### Mean nearest-neighbour distance of HfSe2 (CdI2 type) as a function of biaxial strain in the (0001) plane

At what biaxial strain in the (0001) plane does HfSe2 (CdI2 type) have a mean nearest-neighbour distance of 2.682 Å, within 0.001 Å? Calculations with optB88-vdW in CP2K answer this. Calculations are available only at the following settings: -1.6, -0.8, 0, +0.8 and +1.6 %.

Starting at −0.8 % yields 2.675 Å.

So far the result is too low, and stretching a crystal usually moves its atoms apart. The search therefore moves to +0.8 %, which gives 2.689 Å.

A straight line through the last two runs reaches the target at about 0.00 %. The nearest available setting is 0 %, which gives 2.682 Å.

With that, the result lies within the tolerance, and the search stops after three runs.